A search of films with (010) faces that contain iridium for a specified surface energy

Which of 10 films with (010) faces that contain iridium has a surface energy of 1.90 J/m², within 0.07 J/m²? We calculated the surface energy with MACE-MPA-0 in MACE, one candidate at a time.

Values of the mean nearest-neighbour distance from earlier calculations are collected for all candidates in the following table.

\begin{tabular}{lrrr}
\hline
candidate & crystal structure & film & mean nearest-neighbour distance (Å) \\
\hline
RhIrO4(010) & Cmmm & 6.4 Å & 1.953 \\
PtIrSi2(010) & P2\_1/m & 7.1 Å & 2.375 \\
PtIrSiGe(010) & Pmc2\_1 & 6.1 Å & 2.354 \\
TiIrSi2(010) & Pmc2\_1 & 14.0 Å & 2.408 \\
PtIrO4(010) & Cmmm & 6.5 Å & 1.978 \\
PtIr3(010) & Pmmn & 7.7 Å & 2.664 \\
Pd3Ir(010) & P2\_1/m & 7.7 Å & 2.655 \\
IrWO4(010) & Cmmm & 6.8 Å & 2.023 \\
TaIrSi(010) & Pnma & 7.6 Å & 2.472 \\
TiIrO4(010) & Cmmm & 9.8 Å & 1.955 \\
\hline
\end{tabular}

For films with (010) faces that contain iridium, earlier results indicate that the surface energy is mostly higher where the mean nearest-neighbour distance is larger. The search made use of this relation.

For IrWO4(010), the first candidate, the calculation yields 0.79 J/m². As the result falls short of the target, we turned to a crystal with a larger mean nearest-neighbour distance, namely TiIrSi2(010) (2.408 Å), which yields 1.57 J/m². A straight line through the two most recent results meets the target at a mean nearest-neighbour distance near 2.571 Å. The nearest remaining candidate, Pd3Ir(010) with 2.655 Å, gives 1.91 J/m². With the tolerance met, this crystal is identified as the one sought.